Finding the share of In replaced by Sn that gives InN (wurtzite) a target lattice parameter a

Target: a lattice parameter a of 3.5750 Å for InN (wurtzite), within 0.0002 Å. Setting varied: share of In replaced by Sn. Each run is calculated with PBE in GPAW. Only the settings 0, 5.56, 12.5 and 25 % are supported for runs.

The first run, at 5.56 %, gives 3.5743 Å.

With one result too low and no direction known, the next run goes to 12.5 %. It gives 3.5749 Å.

The target of 3.5750 Å is met within the tolerance after two runs.